Using r2SCAN+D3(BJ) in the unnamed plane-wave code, the pressure is varied until the mean nearest-neighbour distance of AuBiCl4 (Cmmm) lies within 0.010 Å of 2.625 Å. The available settings were limited to 0, 1.5, 3 and 6 GPa.

The search begins at 0 GPa, with a result of 2.674 Å. It is known that pressure usually brings the atoms closer together. With the current value too high, this points to 3 GPa, and the result there is 2.649 Å. Linear estimation from the last two runs gives about 5.9 GPa. At 6 GPa, the closest setting available, the result is 2.596 Å. No available setting reaches the target of 2.625 Å within the tolerance. It lies between the results for the neighbouring settings 3 GPa and 6 GPa, but neither comes close enough. The closest is 3 GPa, with 2.649 Å, and a straight line between the two results reaches 2.625 Å at about 4.4 GPa.